**A search among crystals that contain gallium for a chosen bulk modulus**

The search covered 10 crystals that contain gallium, and the aim was a bulk modulus of 116.92 GPa, within 3.00 GPa. The bulk modulus was obtained for each candidate in turn with PET-MAD-S 1.6 in UPET. For each candidate, the mean nearest-neighbour distance was available from previous calculations, as the table shows.

| candidate | structure | mean nearest-neighbour distance (Å) |
|---|---|---|
| Ga2InP3 | I-4m2 | 2.4017 |
| Al4GaSbP4 | Cm | 2.3993 |
| BaSrVGaO6 | F-43m | 2.0783 |
| AlGaTe3 | C2/m | 2.6616 |
| YGaN2 | P3m1 | 2.0212 |
| GaBP2 | P-4m2 | 2.1091 |
| Al2GaSbAs2 | I-4m2 | 2.5093 |
| Al5Ga2InSb2As6 | Pm | 2.4934 |
| YGaN2 | Cm | 2.0121 |
| Zr10AlGaSb6 | P-31m | 2.8699 |

The selection was guided by earlier results for crystals that contain gallium, in which the bulk modulus was mostly lower where the mean nearest-neighbour distance was larger.

1. Starting with Ga2InP3, the calculation gave 73.77 GPa.
2. This was too low, so a crystal with a smaller mean nearest-neighbour distance was taken next: BaSrVGaO6, whose mean nearest-neighbour distance was 2.0783 Å. It gave 173.34 GPa.
3. As the value was above the target, Al4GaSbP4 was calculated next, having a larger mean nearest-neighbour distance, 2.3993 Å. It gave 71.19 GPa.
4. Since the result was too low, the search moved to GaBP2, a crystal with a smaller mean nearest-neighbour distance of 2.1091 Å. Its value was 117.54 GPa.

This crystal matched the target, and the search was complete after four runs.